This workflow searches 12 crystals that contain hafnium for one whose band gap equals 0.252 eV to within 0.030 eV, calculating candidates one after another with LDA in GPAW. A prior relaxation with r2SCAN+D3(BJ) provided the crystal structures on which these calculations are based.

For all candidates the mean atomic mass is known in advance, as the following table shows.

```
candidate    structure  mean atomic mass (u)
ZrHf2Se6          C2/m                   102
Hf2NbTe6         P-31m                   135
Zr2HfS6          P-3m1                    61
Hf3Se5S           P31m                   107
Hf4Te5S3            Cm                   121
HfSnSe2S2         P3m1                    87
HfTiO6              Pm                    40
Hf2Sn2Se5S3         Pm                    90
ZrHfMo2S8           Pm                    60
HfSe2             R-3m                   112
Hf2SnS6           C2/m                    74
Hf2Te3S           C2/m                   129
```

Earlier results for crystals that contain hafnium indicate that a higher mean atomic mass mostly goes with a smaller band gap, and the workflow uses this to choose among the candidates.

The search starts with Hf4Te5S3, and the calculation gives 0.000 eV.

The result falls short of the target, so the search moves to Hf3Se5S, whose mean atomic mass of 107 u is lower. It gives 0.450 eV.

A straight line through the last two results puts the target at a mean atomic mass of about 113 u. Of the remaining candidates, HfSe2 comes closest with 112 u, and it gives 0.262 eV.

Since the result lies within the tolerance around the target of 0.252 eV, this crystal is the one sought, and the search is complete.